Calculations with PBE+D3(BJ) in Quantum ESPRESSO 7.5 were used to find the strain along [001] under uniaxial stress that brings the volume per atom of AlB2PN2 (Cm) to 12.481 Å³ within 0.010 Å³. Calculations are available only at -1.5, -1, -0.5 and 0 %.

At -1.5 %, the first calculation yields 12.419 Å³.

It is known that stretching a crystal usually gives it more volume. As the value so far is too low, the next run used -0.5 % and yielded 12.553 Å³.

The last two results, connected by a straight line, meet the target at about -1.04 %. At -1 %, the closest available setting, the result is 12.486 Å³.

With this result inside the tolerance, the search is complete. It required three runs.